Calculations with rev-vdW-DF2 (VASP) are used to find the biaxial strain in the (0001) plane that brings the density of MoTeSe (P6_3mc) to 7.195 g/cm³, within 0.008 g/cm³. Calculations are available only at the following settings: 0, +0.5, +1 and +1.5 %.

Starting at 0 %, the calculation returns 7.356 g/cm³. It is known that stretching a crystal usually lowers its density. As the value so far is too high, the search moves to +1 %, which gives 7.247 g/cm³. The linear estimate is +1.48 %. The nearest setting, +1.5 %, is calculated next and gives 7.193 g/cm³. This lies within the tolerance, and the search ends.

All runs described above are listed below in the order performed.

```
strain (%)	density (g/cm³)
0	7.356
1	7.247
1.5	7.193
```